Which of 12 crystals that contain lanthanum had a volume per atom of 15.43 Å³, within 0.60 Å³? The volume per atom was calculated for one candidate at a time with PET-OMat-S in UPET. Before the search, the mean atomic mass was on hand for all candidates:

| candidate | mean atomic mass (u) |
|---|---|
| La4Al3FeO12 (Im-3m) | 44.2 |
| La2PdO4 (I4/mmm) | 64.0 |
| LiLa2ZnIn2 (P-6m2) | 96.6 |
| LaGa5Pt (P4/mmm) | 97.5 |
| La2AlNiO6 (P4/mmm) | 45.9 |
| LaAlFe2O6 (R3) | 37.4 |
| La7Ni3 (P6_3mc) | 114.8 |
| LaMnO3 (cubic perovskite) | 48.4 |
| LaCuPt4 (Cmmm) | 163.8 |
| LaSeF (P6_3/mmc) | 79.0 |
| La4Al12CuAgAu2 (I4mm) | 72.2 |
| La2MgGe2 (P4/mbm) | 89.5 |

Previous calculations on crystals that contain lanthanum had shown a tendency for the volume per atom to be larger when the mean atomic mass was higher. That tendency guided which candidate came next.

La4Al3FeO12 was calculated first. Its volume per atom came to 11.15 Å³.

Since the value was below the target, La4Al12CuAgAu2 was tried next, with a higher mean atomic mass of 72.2 u. The result was 20.79 Å³.

Fitting a straight line to the two latest results gave a mean atomic mass of about 56.6 u. The nearest remaining candidate, La2PdO4 with 64.0 u, yielded 15.11 Å³.

That was close enough to 15.43 Å³, so this crystal was the one the search had been looking for. It took three runs.